## A search over share of Hf replaced by Nb for a target maximum zone-centre vibration frequency in HfS2 (single layer)

Aim of this experiment: find the share of Hf replaced by Nb that brings the maximum zone-centre vibration frequency of HfS2 (single layer) to 365.4 cm⁻¹ (tolerance 0.1 cm⁻¹). Method: PBE, as implemented in GPAW 26.7.0. The runs can only be carried out at the following settings: 0, 25, 50, 75 and 100 %.

At 25 %, the first calculation gives 365.7 cm⁻¹. That is too high. With one run we cannot tell which way to go, so a second run is made at 50 %. It gives 366.6 cm⁻¹.

That moved away from the target, so the next run is at 0 %, on the other side. Result: 365.4 cm⁻¹. Since this value is within the tolerance, we stop here, after three runs.